At which pressure does NbRu (P4/mmm) attain a maximum zone-centre phonon frequency without LO shift of 147 cm⁻¹, within 2 cm⁻¹? The question was addressed by a series of PET-OMat-S calculations in UPET 0.3.1. No settings other than 0, 3, 6 and 12 GPa are accessible in the calculations.

An initial calculation at 12 GPa resulted in 181 cm⁻¹. The first run was made at the extreme end of the available settings, and its result was too high. Only settings on one side therefore remain, and 6 GPa was taken next. It gave 165 cm⁻¹. From a straight line through the last two points, the target is expected at approximately -0.8 GPa, so the nearest available setting, 0 GPa, was used next, giving 148 cm⁻¹. The target of 147 cm⁻¹ is thereby met within the tolerance, and the search was stopped.